Finding the pressure that gives ScAuCl4 (C2/m) the wanted lattice parameter a

At which pressure does the lattice parameter a of ScAuCl4 (C2/m) come to 10.983 Å, within 0.040 Å? Calculations with PBE+D3(BJ) in VASP 6.6.1 answer this. Runs can only be set up at the following settings: 0, 1.5, 3 and 6 GPa.

Starting at 0 GPa, the result is 11.707 Å.

So far the result is too high, and it is known that pressure usually shortens the lattice parameters. The search therefore continues with 1.5 GPa and obtains 11.286 Å.

The last two runs, joined by a straight line, point to about 2.6 GPa. At 3 GPa, the nearest setting available, the result is 11.109 Å.

Further along the same way, at 6 GPa, the result is 10.968 Å.

The target of 10.983 Å is now met within the tolerance, and the search is complete.